**Tuning the maximum zone-centre phonon frequency without LO shift of SiGe3 (P-6m2) by strain along [0001] under uniaxial stress**

This section determines the strain along [0001] under uniaxial stress for which the maximum zone-centre phonon frequency without LO shift of SiGe3 (P-6m2) is 446.82 cm⁻¹ within 1.00 cm⁻¹. All runs use PBE in VASP. Runs are available at -2, -1, 0, +1 and +2 % and at no intermediate or further settings.

The run at 0 % is the first and gives 440.84 cm⁻¹. Because the value is too low and one point does not give the direction, the next run is at +1 %. The result is 433.68 cm⁻¹.

A linear estimate from the last two results gives about -0.8 %. The closest setting that can be used is -1 %, and it gives 447.07 cm⁻¹. This meets the target within the tolerance. The search stops here, with three runs made in total.